## Matching a target density within a set of crystals of space group C2/m that contain rhodium

Using the unnamed code with r2SCAN, we go through 9 crystals of space group C2/m that contain rhodium, one at a time, to find a density of 6.94 g/cm³ within 0.20 g/cm³.

For every candidate, the mean atomic mass is already known and listed here.

```
candidate	mean atomic mass (u)
Rh2Ru5	101.6
Al2PtRh	88.0
Al2NiRh	53.9
Na2LiRh3O6	38.1
NaLi2Rh3O6	36.8
Sr4TaRhO8	54.5
Sr4RhSbO8	50.2
Al2CuRh	55.1
Sr4NbRhO8	48.2
```

For crystals of space group C2/m that contain rhodium, earlier results suggest a simple guide: a higher mean atomic mass usually comes with a higher density.

For Rh2Ru5, the first candidate, we obtain 12.42 g/cm³. That is too high, so the next candidate should have a lower mean atomic mass: Sr4RhSbO8, with 50.2 u. It gives 5.85 g/cm³. A linear estimate from the last two results points to a mean atomic mass near 58.7 u. Among those left, Al2CuRh is closest with 55.1 u, and its result is 6.75 g/cm³. That lies close enough to 6.94 g/cm³, so this is the crystal the search was meant to find.